For Sc2Ga3InN6 (Pm), we want the biaxial strain in the (010) plane that gives a density of 6.43 g/cm³ within 0.01 g/cm³. Calculations with PET-OMat-S in UPET settle this. Only the settings -1.5, -0.75, 0, +0.75 and +1.5 % are available for runs.

Our first run is at 0 %. It yields 6.29 g/cm³. The value so far is too low. Since stretching a crystal usually lowers its density, the next run uses -1.5 %, which gives 6.43 g/cm³. This is within the tolerance, so the search ends here.